At which biaxial strain in the (0001) plane does the band gap of Ge3Sn3N8 (P-6) come to 1.85 eV? The tolerance is 0.03 eV. Runs are done with HSE06@PBE in GPAW 26.7.0. Before these calculations, the geometries were relaxed with PBE. Calculations can be done for -2.4, -1.2, 0, +1.2 and +2.4 % and for no other settings.

The first run is at 0 %. It gives 1.73 eV. Below target. With one point the trend is unknown, so -2.4 % is tried next. Result: 1.94 eV. By a straight line through the last two results, the target lies near -1.4 %. -1.2 % is the closest setting available. It yields 1.85 eV. This lies within the tolerance. The search ends.